## Matching a set effective electron mass within a group of crystals of four elements

Which of 14 crystals of four elements has an effective electron mass of 0.357 mₑ, within 0.020 mₑ? The effective electron mass is calculated for one candidate at a time, with PBE in VASP. The band gap of every candidate is known from earlier calculations. It is listed in the following table.

```
candidate	band gap (eV)
ScAlGaN3 (Cmmm)	0.40
Sr2NbInN4 (C2/m)	0.45
Zr2TiGeO8 (P-4m2)	1.22
Sr2YInTe5 (Cmc2_1)	0.85
Li4Zn4AsP3 (P-43m)	1.05
CaMgHN (I4_1md)	1.59
Li6AsPO8 (Pm)	4.48
Al2Ga2As3N (C2)	0.35
YSc4GaN6 (P2/m)	0.33
LiMg6AlO8 (P4/mmm)	3.54
CaZnPI (R3m)	1.59
ZnSn3Te3Se (R3m)	0.32
Mg4Al6SO12 (I-43m)	4.08
LiInPt2F8 (I422)	1.07
```

Earlier results for crystals of four elements show that those with a larger band gap mostly have a larger effective electron mass. This trend guided the choice of candidates.

1. Mg4Al6SO12 is calculated first. Its effective electron mass comes out as 0.392 mₑ.
2. The value is too high. The search moves to a smaller band gap. LiMg6AlO8, with 3.54 eV, gives 0.369 mₑ.

This crystal is therefore the one sought.